Selecting a crystal from crystals of space group R-3m by its volume per atom

Which of 13 crystals of space group R-3m has a volume per atom of 9.95 Å³, within 0.50 Å³? We calculate the volume per atom one candidate at a time with SevenNet-0 in SevenNet. The mean atomic mass is already known for every candidate and is listed in the table below.

```
candidate  mean atomic mass (u)
Nb2GeC                     67.6
Hf6TaC7                    95.4
Mg2Ni3B                    39.2
TaPd                      143.7
Au2IO3                     94.8
AlSn                       72.8
HfVO4                      48.9
In2TeN                     92.8
InAlN2                     42.5
LuAgF4                     59.8
Ti4NbN5                    35.4
MnFe2Ge                    59.8
LiGaO2                     27.2
```

Since earlier results for crystals of space group R-3m show a higher mean atomic mass mostly accompanying a larger volume per atom, the search among them relied on this tendency.

1. The first calculation, for Mg2Ni3B, yields 11.84 Å³.
2. This is too high, so a crystal with a lower mean atomic mass comes next: LiGaO2, whose mean atomic mass is 27.2 u. It gives 9.19 Å³.
3. A straight line through the last two results puts the target at a mean atomic mass of about 30.6 u. Of the remaining candidates, Ti4NbN5 comes closest (35.4 u), and it gives 9.90 Å³.

That places it within the tolerance, and the search concludes after three runs.